The task is to find, among 11 crystals that contain silicon, a crystal with a minimum direct gap of 1.1 eV, to within 0.2 eV, calculating one candidate at a time with mBJ in VASP. All crystal structures had been relaxed with PBEsol before these calculations were run.

For every candidate the mean atomic mass is already known, and here it is:

```
candidate          mean atomic mass (u)
MgCu2SiTe4 (I-4)                     86
Si9Ge (Imm2)                         33
Mg2HfSiO6 (R3)                       35
SiO2 (Pna2_1)                        20
SnSiO4 (Pmn2_1)                      35
Ge2SiN4 (R3m)                        33
Si3Ge (Fmm2)                         39
Zr2TiSiO8 (I-4m2)                    32
CaSi6N8 (Imm2)                       21
Os4Si3Ge (R3)                       115
Si2As3PO14 (P1)                      27
```

Earlier results for crystals that contain silicon show that a higher mean atomic mass mostly goes with a smaller minimum direct gap, and we use that to pick the next candidate. Our first pick is SiO2. It comes out at 8.7 eV. The value lies above the target. A crystal with a higher mean atomic mass should help, so Os4Si3Ge (115 u) is next, giving 0.6 eV. We're below the target, so we pick MgCu2SiTe4, whose mean atomic mass of 86 u is lower. That gives 1.1 eV. So this is the crystal we were looking for.